Our task is to find, among 13 crystals that contain scandium, a crystal with a density of 8.79 g/cm³, within 0.20 g/cm³. Each candidate is calculated in turn with PBEsol, using VASP. As a guide, the following table gives the known mean atomic mass of each candidate.

| candidate | structure | mean atomic mass (u) |
|---|---|---|
| Sc2In2As3F3 | C2 | 60.1 |
| Sr2ScTaO6 | Pmm2 | 49.7 |
| KScSn2O6 | Amm2 | 41.7 |
| Sc3Ir2RuP3 | Amm2 | 79.3 |
| Sc3AlIn2N6 | P2/m | 39.6 |
| ScAl2In3N6 | Cm | 44.0 |
| YSc5N6 | P2/m | 33.1 |
| Sc2GaC | P6_3/mmc | 42.9 |
| ScAuGe | half-Heusler | 104.9 |
| ScGaTe2H2 | Pmm2 | 62.0 |
| LiScSe2 | R3m | 52.5 |
| ScZrMnCo | P4mm | 62.5 |
| Y6ScInN8 | R-3m | 50.3 |

For crystals that contain scandium, earlier results suggest that the mean atomic mass and the density tend to rise together: a higher mean atomic mass mostly comes with a higher density. This helps us choose among the candidates.

The first candidate is YSc5N6, and the calculation gives a density of 4.70 g/cm³.

As the last result is too low, we pick Sc3Ir2RuP3, whose mean atomic mass of 79.3 u is higher, and find 8.92 g/cm³.

Since this is within the tolerance of the target, this crystal is the one we were looking for.